Target in-plane stress for AgPtRu2 (P3m1): search over biaxial strain in the (0001) plane

At which biaxial strain in the (0001) plane does the in-plane stress of AgPtRu2 (P3m1) reach -13.75 GPa, within 2.00 GPa? Calculations with r2SCAN in VASP answer this. Only the settings -3, -1.5, +1.5 and +3 % are available for runs.

Starting at -3 %, the result is -18.00 GPa. With the value too low, the search moves toward +1.5 % because more stretching needs more tensile stress. That run gives 6.82 GPa. The target is bracketed by -3 % and +1.5 %. A run at -1.5 %, in between, gives -8.25 GPa. Neither of the neighbouring settings -3 % and -1.5 % gives a result within the tolerance, although -13.75 GPa lies between their results. The nearer result is that of -3 %, -18.00 GPa. The target would be reached at about -2.3 % on a straight line between them.